To find the strain along [110] under uniaxial stress at which the mean nearest-neighbour distance of KMgF3 (cubic perovskite) comes to 2.1845 Å (within 0.0007 Å), I ran PBE+D4 calculations in CP2K. The available runs are at -1.5, 0, +1.5 and +3 %, and computing at any other setting was not possible.

I began at +3 % and got 2.1990 Å. So far the result is too high, and stretching a crystal usually moves its atoms apart. That points to +1.5 %, and running it gave 2.1983 Å. Since the change was in the right direction but too small, 0 % comes next, with 2.1982 Å. Continuing in the same direction to -1.5 % gives 2.1841 Å. That matches 2.1845 Å within tolerance, so the search is done.